**Matching a target heat capacity at 300 K within crystals that contain lead**

Which of 10 crystals that contain lead reaches a heat capacity at 300 K of 26.9 J/(K·mol of atoms) within 0.1 J/(K·mol of atoms)? We answer this by calculating each candidate in turn with PET-OMAD-S in UPET 0.3.1.

Each candidate comes with a known mean atomic mass, listed below.

```
candidate           mean atomic mass (u)
CdPb3Te4 (R-3m)                      156
Ca3PbSe4 (Pm-3m)                      80
SnPbTe2 (R-3m)                       145
Sn3PbTe4 (Pm-3m)                     134
YPbS2 (P4/mmm)                        90
Sr6SnPbO2 (Fm-3m)                     88
Ag3Pb (Cu3Au type)                   133
Li2MgPb (Heusler)                     61
PbTiO3 (P4mm)                         61
LaPbS2 (P4/mmm)                      103
```

Earlier results for crystals that contain lead show that those with a higher mean atomic mass mostly have a higher heat capacity at 300 K. This guides the choice of candidates.

Our first calculation, on Li2MgPb, returns 24.6 J/(K·mol of atoms). Too low. The next candidate, LaPbS2, has a higher mean atomic mass (103 u) and yields 24.8 J/(K·mol of atoms). The value falls short, so we move to SnPbTe2, with a higher mean atomic mass of 145 u. It returns 26.8 J/(K·mol of atoms). The search therefore ends with this crystal after three runs.